**A crystal with a chosen effective hole mass among crystals of three elements**

This entry searches 10 crystals of three elements for an effective hole mass of 0.310 mₑ within 0.020 mₑ, calculating one candidate at a time by mBJ in VASP. Before these calculations I relaxed the crystal structures with a different method, PBE.

I list the minimum direct gap of each candidate as found in earlier calculations.

| candidate | minimum direct gap (eV) |
|---|---|
| Al6P5N (C222) | 2.032 |
| Sr4Sb2O (I4/mmm) | 1.622 |
| SiGeS4 (I-4) | 3.339 |
| ZnCd3Te4 (P-43m) | 1.800 |
| ScInN2 (R-3m) | 3.356 |
| KNbS3 (R3m) | 1.730 |
| AlIn5P6 (Pm) | 1.675 |
| Sc3TaO7 (Cmmm) | 4.151 |
| GaIn4N5 (R3m) | 0.728 |
| LiZnP (half-Heusler) | 2.591 |

The choice is guided by a trend seen earlier for crystals of three elements. Where the minimum direct gap is larger, the effective hole mass is mostly larger as well. ScInN2 comes first and gives 0.497 mₑ. The value exceeds the target. Next comes LiZnP, with a smaller minimum direct gap of 2.591 eV, and it gives 0.313 mₑ. This is the crystal I was looking for.